For HfVSi4 (Amm2), at which pressure does the density come to 7.07 g/cm³ within 0.07 g/cm³? This is settled by PBE calculations in the unnamed code. Worth bearing in mind that runs are limited to 0, 5, 10 and 20 GPa.

Starting at 0 GPa, the result is 6.40 g/cm³. Current result too low. Physically, pressure raises the density. That points towards 10 GPa, which returns 6.83 g/cm³. The last two runs, joined by a straight line, point to roughly 15.6 GPa. Running at 20 GPa, the nearest available, gives 7.20 g/cm³. Neither 10 GPa nor 20 GPa is close enough, although 7.07 g/cm³ lies between their results and no setting exists in between. The nearer of the two is 20 GPa, at 7.20 g/cm³. A linear estimate gives roughly 16.5 GPa for the target.